## Identification of a crystal with a target maximum zone-centre phonon frequency without LO shift among crystals that contain strontium

Among 13 crystals that contain strontium, one is to be found whose maximum zone-centre phonon frequency without LO shift equals 688.4 cm⁻¹ within a tolerance of 30.0 cm⁻¹. The candidates are calculated one after another, with r2SCAN in VASP 6.6.1.

The mean atomic mass of each candidate is already known and is listed below.

| candidate | mean atomic mass (u) |
|---|---|
| SrNi2As2 (I4/mmm) | 71 |
| SrHfSb2Se2 (P4mm) | 111 |
| Sr2HfO4 (I4/mmm) | 60 |
| SrN2 (I4/mmm) | 39 |
| SrBr2 (rutile) | 82 |
| SrSe (rock salt) | 83 |
| SrAgO2 (P4/mmm) | 57 |
| SrIn2As2 (P6_3/mmc) | 93 |
| SrTi2SnO6 (P4mm) | 40 |
| SrAlGa (P-6m2) | 61 |
| Sr3SnO (Pm-3m) | 80 |
| SrHfN2 (R-3m) | 74 |
| SrPt2 (cubic Laves) | 159 |

For crystals that contain strontium, earlier results indicate that the maximum zone-centre phonon frequency without LO shift is mostly lower where the mean atomic mass is higher. This trend is used in choosing the next candidate. The first candidate chosen is Sr3SnO. Its maximum zone-centre phonon frequency without LO shift is calculated as 253.3 cm⁻¹. A value below the target calls for a crystal with a lower mean atomic mass. The choice falls on SrTi2SnO6 (40 u), which yields 830.9 cm⁻¹. From a linear estimate based on the last two results, the target should be met at a mean atomic mass near 50 u. The closest candidate left is SrAgO2, with 57 u, for which 559.6 cm⁻¹ is obtained. On the basis of the results obtained and the rule used to guide the search, the required crystal is expected to have a mean atomic mass between 40 u and 57 u. None of the candidates not yet calculated falls within this interval. The closest value found is that of SrAgO2, 559.6 cm⁻¹, and the search is therefore ended after three runs.